Finding the strain along [010] under uniaxial stress that gives TaW (Cmmm) a set minimum optical phonon frequency

We calculate the minimum optical phonon frequency of TaW (Cmmm) with r2SCAN in VASP 6.6.1 at several values of the strain along [010] under uniaxial stress until it equals 139.19 cm⁻¹ within 0.60 cm⁻¹. Only the settings -4.5, -3, -1.5 and 0 % are available for runs.

Start at 0 %, which gives 143.06 cm⁻¹.

Since the first run, at an end setting, already gave a value that is too high, only one side is left. Next: -1.5 %, giving 139.19 cm⁻¹. The result is close enough to 139.19 cm⁻¹, so the search is complete after two runs.